The question is at which share of N replaced by C the density of Hf2Ti2NbN5 (Imm2) reaches 9.210 g/cm³, within 0.040 g/cm³. I answered it with PBEsol calculations in the unnamed code. Any run would have to use one of 0, 40, 60, 80 and 100 %.

Starting at 100 %, I got 9.069 g/cm³.

My first run sat at the very end of the available settings. Its value came out too low. So the search can only move in one direction. I ran 80 % next. The result is 9.190 g/cm³. That is within the tolerance, so the search stops here.